### The mean nearest-neighbour distance of RuWO4 (P-42_1m) as a function of biaxial strain in the (001) plane

This section reports on a search for the biaxial strain in the (001) plane at which RuWO4 (P-42_1m) attains a mean nearest-neighbour distance of 1.951 Å, with a tolerance of 0.001 Å. All runs use PBEsol in the unnamed code. Only the settings 0, +1, +2 and +3 % are open to calculation in the present work.

The initial run was made at 0 % and produced 1.932 Å.

Because stretching a crystal usually moves its atoms apart, a value that is too low indicates which side of the range to pursue. The run at +1 % was chosen on that basis and yields 1.941 Å.

A straight line through the last two runs reaches the target at about +2.1 %. The nearest available setting is +2 %, which gave 1.951 Å.

This value agrees with the target of 1.951 Å within the tolerance, and the search ends here.